Among 11 films that contain nickel, we look for a density of states near the Fermi level of 0.58 states/eV per atom. A deviation of up to 0.01 states/eV per atom is accepted. Candidates are calculated one by one with PBEsol, using CP2K 2026.2.

Each candidate's mean nearest-neighbour distance has been calculated before. The values are listed below.

| candidate | crystal structure | film | mean nearest-neighbour distance (Å) |
|---|---|---|---|
| NiGe(001) | Pnma | 8.6 Å | 2.353 |
| HfNiGe2(100) | Pmn2_1 | 3.9 Å | 2.472 |
| NiCuSb2(11-20) | P-3m1 | 4.0 Å | 2.496 |
| NiCuTe2(10-10) | – | 7 Å, Te at the surface | 2.584 |
| LaNiBN(001) | P4/nmm | 22.4 Å | 1.901 |
| YNi(001) | Pnma | 8.2 Å | 2.569 |
| Al2NiCu(110) | P4/mmm | 8.2 Å | 2.469 |
| Ni3BiAs2(10-10) | – | 9 Å, Bi at the surface | 2.415 |
| NiPtGe2(100) | Pmn2_1 | 7.2 Å | 2.406 |
| GaNiIrBi(010) | Pmn2_1 | 10.5 Å | 2.493 |
| CoNiSi4(11-20) | R-3m | 5.7 Å | 2.300 |

Among films that contain nickel, earlier results link mean nearest-neighbour distance and density of states near the Fermi level: those with a larger mean nearest-neighbour distance mostly have a higher density of states near the Fermi level. This helps us pick.

For HfNiGe2(100), the first candidate, the density of states near the Fermi level is 0.45 states/eV per atom. Below the target. Next candidate: NiCuTe2(10-10), with a larger mean nearest-neighbour distance of 2.584 Å. Result: 0.86 states/eV per atom. A straight line through the last two results puts the target at a mean nearest-neighbour distance of about 2.508 Å. Of the remaining candidates, NiCuSb2(11-20) comes nearest (2.496 Å). It gives 0.58 states/eV per atom. That matches the target. The search stops here.